Calculations with PBE in VASP are used to find the share of In replaced by Al at which the mean nearest-neighbour distance of GaIn3N4 (Cm) equals 2.07 Å to within 0.01 Å. The available settings are limited to 0, 33.3, 66.7 and 100 %, and no runs are possible in between.

Run 1 at 66.7 %: 1.94 Å.
Too low. With one point the trend is unknown, so 0 % is tried next, giving 2.07 Å.
That meets the target of 2.07 Å within the set tolerance, so no further runs are needed.